Which of 12 point defects in crystals that contain indium has a change in volume per atom of -0.411 %, within 0.100 %? The candidates were calculated one at a time with PBE+D3(BJ) in GPAW to answer this.

Previous calculations supply the distance to the site's neighbours for all candidates, listed in the table that follows.

```
candidate    crystal structure                                                                defect  mean distance to neighbours (Å)
In8Te3Se3S2               P3m1                                                              12.5% Si                           2.5180
Ga2In2SeS3                P3m1  Hg-doped, +1.5% biaxial strain in the (0001) plane, cell of 32 atoms                           2.7080
Ga2InSe3                  P3m1                                             I-doped, cell of 36 atoms                           2.8351
Ga3InTe2Se2               P3m1                                                              12.5% As                           2.4849
GaIn3Te2Se2               P3m1                                             I-doped, cell of 32 atoms                           2.8769
GaInS2                   P-3m1                                                              6.25% As                           2.4332
GaIn3Se4                    Pm                                                              8.33% Sn                           2.7100
Ga3InSe3S                 P3m1                                                              16.7% Hg                           2.6702
InSe                  P6_3/mmc                                            As-doped, cell of 32 atoms                           2.5969
Ga3InTe2S2                P3m1                                             I-doped, cell of 32 atoms                           2.7946
Ga3InS4                   P3m1                                            Sn-doped, cell of 32 atoms                           2.6012
In4TeSe2S                 P3m1                                                                25% As                           2.6210
```

For point defects in crystals that contain indium, previous results indicate that the change in volume per atom is mostly larger when the distance to the site's neighbours is larger, and the search made use of this.

1. The first candidate is Ga3InTe2Se2 with 12.5% As, whose change in volume per atom comes out as -1.378 %.
2. As the result falls short of the target, Sn-doped Ga3InS4, with a larger distance to the site's neighbours of 2.6012 Å, is calculated next and gives 1.784 %.
3. A linear estimate from the two latest results places the target near a distance to the site's neighbours of 2.5205 Å, so In8Te3Se3S2 with 12.5% Si, whose distance to the site's neighbours of 2.5180 Å is the closest among those remaining, is next. It gives -1.791 %.
4. The two most recent results, joined by a straight line, point to a distance to the site's neighbours near 2.5501 Å, and As-doped InSe, with 2.5969 Å the closest of those left, gives -0.367 %.

The value is close enough to -0.411 % to identify this crystal as the one sought, after four runs.